The task was to find which of 8 crystals of three elements had a formation energy of -1.817 eV/atom, within 0.020 eV/atom. The formation energy was calculated with r2SCAN in VASP 6.6.1 for one candidate at a time. The following table gives the mean nearest-neighbour distance of the candidates, which had been calculated earlier.

```json
[
  {"candidate": "Sn2Te3Se (R-3m)", "mean nearest-neighbour distance (Å)": 2.874},
  {"candidate": "Si3Pb5C2 (Cm)", "mean nearest-neighbour distance (Å)": 2.355},
  {"candidate": "Ga2Se2S (Imm2)", "mean nearest-neighbour distance (Å)": 2.304},
  {"candidate": "SiCO4 (F-43m)", "mean nearest-neighbour distance (Å)": 1.402},
  {"candidate": "TaNb3Rh12 (Im-3m)", "mean nearest-neighbour distance (Å)": 2.736},
  {"candidate": "MgCu4S5 (I-4)", "mean nearest-neighbour distance (Å)": 2.256},
  {"candidate": "Nb3AlC2 (P6_3/mmc)", "mean nearest-neighbour distance (Å)": 2.306},
  {"candidate": "VNi2Si (Pmc2_1)", "mean nearest-neighbour distance (Å)": 2.303}
]
```

Earlier results for crystals of three elements showed that those with a larger mean nearest-neighbour distance mostly had a higher formation energy, and this was used to guide the choice of candidates.

1. The first candidate was Ga2Se2S, with a calculated formation energy of -0.735 eV/atom.
2. Because the result was too high, the search turned to a smaller mean nearest-neighbour distance. MgCu4S5, with a mean nearest-neighbour distance of 2.256 Å, gave -0.507 eV/atom.
3. The result for MgCu4S5 moved away from the target, against the rule of thumb, which showed that the mean nearest-neighbour distance was not all that mattered. The search continued. To bring the value down, a candidate with a smaller mean nearest-neighbour distance was needed. The choice was SiCO4, at 1.402 Å, and its result was -1.809 eV/atom.

This matched the target of -1.817 eV/atom, and the search was stopped.